Calculations in UPET 0.3.1 with PET-MAD-S 1.6 are used here. They should find the biaxial strain in the (001) plane at which NiPtSi2 (Pmn2_1) reaches a density of 9.72 g/cm³, within 0.01 g/cm³. The choice of settings is fixed. Calculations can be done at -3, -2, -1 and 0 %, and at no other values.

At 0 %, the first run gives 9.46 g/cm³.
We know that stretching a crystal usually lowers its density. The current value is too low. This points to -2 % as the next setting. The result is 9.63 g/cm³.
Next comes a linear estimate. The last two runs point to about -3.1 %. At -3 %, the closest setting, the result is 9.72 g/cm³.
It meets the tolerance. In total the search took three runs.